We look for the pressure that brings the mean nearest-neighbour distance of VHgPb3P4 (P-43m) to 2.50 Å, within 0.01 Å, calculating each setting with PBEsol in VASP. Only the settings 0, 2, 4, 6 and 8 GPa are available, so the search is limited to these values.

The search opens with a run at 0 GPa, which gives 2.55 Å. Our value is too high, and pressure usually brings the atoms closer together. The search therefore moves to 4 GPa, where we get 2.50 Å. That is within the tolerance, and the search ends after two runs.